The aim is to identify, among 13 crystals that contain zinc, one whose minimum direct gap equals 2.854 eV within 0.200 eV. Each candidate is calculated separately in VASP 6.6.1 using G0W0@PBE. The calculations start from structures that had already been relaxed at the PBEsol level.

Each candidate is listed below with its previously known mean atomic mass.

```
candidate         structure  mean atomic mass (u)
ZnSO4                 F-43m                 26.91
ZnGeO3                  R3c                 37.20
KZnF3      cubic perovskite                 32.29
ZnPbSe2               P-4m2                107.63
Zn2HgS3                P3m1                 71.25
Zn3CdSeS3               R3m                 60.46
ZnF2                 P3_121                 34.46
ZnCdSeS                Pmm2                 72.21
Zn2BeS3                P3m1                 39.33
ZnGaPS                  R3m                 49.53
ZnBeS2                 P3m1                 34.63
Mg2ZnCdO4              P3m1                 36.30
ZnS                  P6_422                 48.72
```

Previous results for crystals that contain zinc suggest that the minimum direct gap is mostly smaller when the mean atomic mass is higher, and the candidates are chosen accordingly.

Calculated first, ZnSO4 gives a minimum direct gap of 7.920 eV.

With the value too high, Zn2HgS3 is chosen next for its higher mean atomic mass of 71.25 u. The calculation returns 1.430 eV.

A linear estimate from the two most recent results places the target near a mean atomic mass of 61.52 u. The closest remaining candidate is Zn3CdSeS3 (60.46 u), which yields 2.419 eV.

From the last two results, a linear estimate suggests a mean atomic mass of about 55.71 u. The nearest candidate still available is ZnGaPS, with a mean atomic mass of 49.53 u. It returns 2.804 eV.

With this result inside the tolerance, the crystal sought has been found after four runs.